Search over pressure for a given lattice parameter c of CeNiSn (P6_3/mmc)

The aim is to find the pressure at which the lattice parameter c of CeNiSn (P6_3/mmc) reaches 7.684 Å, within 0.007 Å. This is determined from r2SCAN calculations in VASP 6.6.1. The available settings are limited to 0, 0.5, 1 and 1.5 GPa.

Starting at 0.5 GPa, the result is 7.663 Å.

The next run uses 0 GPa and gives 7.696 Å. It was chosen because the value so far is too low and pressure usually shortens the lattice parameters. The target of 7.684 Å lies between the results for the neighbouring settings 0 GPa and 0.5 GPa. Neither result is within the tolerance, so the search ends without a match. The closest is 0 GPa at 7.696 Å, and linear interpolation places the target near 0.18 GPa.